### Searching among crystals of four elements for a given transverse speed of sound

This section searches 14 crystals of four elements for a transverse speed of sound of 1.295 km/s, with a tolerance of 0.100 km/s. The transverse speed of sound is calculated for each candidate in turn, with MACE-MPA-0 in MACE.

The following values of mean nearest-neighbour distance come from earlier calculations on the candidates.

\begin{tabular}{lrr}
\hline
candidate & structure & mean nearest-neighbour distance (Å) \\
\hline
ZnHg3Se2S2 & P3m1 & 2.560 \\
FePdAs2Se2 & P2\_1 & 2.398 \\
ScAlInN3 & P3m1 & 2.188 \\
TaVWSi6 & I4mm & 2.573 \\
Th2SbIO2 & P4mm & 2.700 \\
ZrNbWN3 & I4mm & 2.153 \\
Ni4CuAg7Sn4 & Pm & 2.701 \\
KScTi2O6 & Fm-3m & 2.091 \\
TaMo2CN2 & Amm2 & 2.184 \\
CaMgHf2P4 & P4/mmm & 2.661 \\
ScAlGa2N4 & Cmmm & 2.105 \\
BeCoNiGe & F-43m & 2.387 \\
InCu3Au3Sn5 & P3m1 & 2.703 \\
FeCo3Ni3Pt & P-4m2 & 2.513 \\
\hline
\end{tabular}

In earlier results for crystals of four elements, mean nearest-neighbour distance and transverse speed of sound have mostly moved in opposite directions, a larger mean nearest-neighbour distance going with a lower transverse speed of sound. This helps decide which candidate to try. The search starts with TaVWSi6, whose transverse speed of sound comes out as 4.211 km/s. To bring the value down, a crystal with a larger mean nearest-neighbour distance is chosen: Ni4CuAg7Sn4, at 2.701 Å. It gives 1.465 km/s. The result is above the target. The next candidate, InCu3Au3Sn5, has a larger mean nearest-neighbour distance of 2.703 Å and gives 1.355 km/s. This crystal is the one that was looked for, so the search ends after three runs.